What pressure brings the lattice parameter a of CaHfO3 (cubic perovskite) to 4.0482 Å, within 0.0040 Å? This was settled by calculations with r2SCAN, using VASP. No runs can be made at settings other than 0, 3, 6, 9 and 12 GPa.

First, a run at 0 GPa was made, giving 4.0679 Å. It is known that pressure usually shortens the lattice parameters. With the current value too high, the search was therefore moved to 6 GPa, where 4.0267 Å was found.

A straight line through the last two results gives about 2.9 GPa for the target. The nearest available setting is 3 GPa, which gave 4.0463 Å. This lies within the tolerance, and the search was stopped after three runs.